Finding the shear strain between [100] and [010] that gives ZrTi2NiSi4 (Pm) a chosen mean nearest-neighbour distance

Calculations with PBE in CP2K seek the shear strain between [100] and [010] at which the mean nearest-neighbour distance of ZrTi2NiSi4 (Pm) equals 2.449 Å, within 0.001 Å. The possible settings are 0, +1.5, +3 and +4.5 %. Values between them were not calculated.

The first run is made at 0 %. The result is 2.469 Å. A result that is too high at an extreme setting leaves settings on one side only. The search therefore continued with +3 %. This run gave 2.456 Å. The last two runs define a straight line. It meets the target at about +4.6 %. The next run is at +4.5 %, the nearest setting. The result is 2.449 Å. The result lies within the tolerance. No further runs were needed.